Which strain along [110] under uniaxial stress gives Ti3Al11W2 (P4mm) the wanted volume per atom

The aim is the strain along [110] under uniaxial stress at which the volume per atom of Ti3Al11W2 (P4mm) comes to 15.33 Å³, within 0.01 Å³. The runs use PET-OMat-S in UPET. No setting other than -2.4, -1.6, -0.8 and 0 % can be run.

The search starts at -0.8 %, which gives 15.48 Å³. So far the result is too high. Because stretching a crystal usually gives it more volume, the search moves to -1.6 %. The result there is 15.41 Å³. Drawing a straight line through the last two points puts the target near -2.51 %. At -2.4 %, the nearest available setting, the value is 15.33 Å³. The value falls within the tolerance, and no further runs are needed.